The search covers 11 crystals of space group R-3m and seeks a mean nearest-neighbour distance of 2.91 Å, within 0.04 Å, using r2SCAN in VASP 6.6.1 for one candidate after another. For every candidate, the mean atomic mass is already known and appears in the table.

```
candidate	mean atomic mass (u)
In4BSb4As	103
V3Bi2	114
AgBiO2	87
MoB2	39
K4ZnAs2	53
BaGeF6	40
Y2Sc5N7	36
Ag	108
Li4HgP2	41
SnPb4S5	111
TlBiTe2	167
```

The search relies on a trend from earlier results for crystals of space group R-3m: where the mean atomic mass is higher, the mean nearest-neighbour distance is mostly larger as well.

In4BSb4As comes first and gives 2.82 Å. Since the value lies below the target, the search picks SnPb4S5, whose mean atomic mass of 111 u is higher. It gives 2.96 Å. By a linear estimate, the target corresponds to a mean atomic mass of about 108 u. Of the candidates left, Ag with 108 u comes closest and returns 2.90 Å. With this match, the search concludes after three runs.